Targeting a given maximum zone-centre phonon frequency without LO shift within crystals that contain gallium

The candidates are 12 crystals that contain gallium, and the target is a maximum zone-centre phonon frequency without LO shift of 281.53 cm⁻¹, within 20.00 cm⁻¹. Calculations with MACE-MPA-0 in MACE 0.3.16 treat them one at a time.

The table below lists the volume per atom of every candidate, taken from earlier calculations.

```
candidate           volume per atom (Å³)
Ga2AsP (P-4m2)                    22.203
AlGaS3 (R-3)                      18.264
Al2Ga2Bi2S9 (Pbam)                23.612
LuAl2GaO6 (Cm)                    11.198
GaIr3 (Cu3Au type)                14.623
YAlGaN3 (Imm2)                    11.237
ScGaBi2O6 (R-3)                   13.395
Al4Ga4Sb3As5 (Pm)                 25.744
Al2GaSb3 (P3m1)                   29.876
GaIn2Sb3 (Imm2)                   33.863
VGa2 (P6_422)                     15.043
Ga3SbAsP (Cm)                     24.429
```

Among crystals that contain gallium, a larger volume per atom mostly goes with a lower maximum zone-centre phonon frequency without LO shift, according to earlier results. The search uses this trend to pick the next candidate.

For Ga2AsP, the first candidate, the result is 328.00 cm⁻¹.

The value is too high, which points to a larger volume per atom. The next candidate, Ga3SbAsP at 24.429 Å³, gives 338.02 cm⁻¹.

The result for Ga3SbAsP moved away from the target, against the rule of thumb, so the volume per atom is not all that matters. The search continues. The next candidate, Al4Ga4Sb3As5, has a larger volume per atom of 25.744 Å³, chosen because the last result was too high. Its result is 333.56 cm⁻¹.

This is too high, so a crystal with a larger volume per atom is next: Al2GaSb3, with 29.876 Å³. It gives 285.06 cm⁻¹.

This crystal is the one sought, which ends the search after four runs.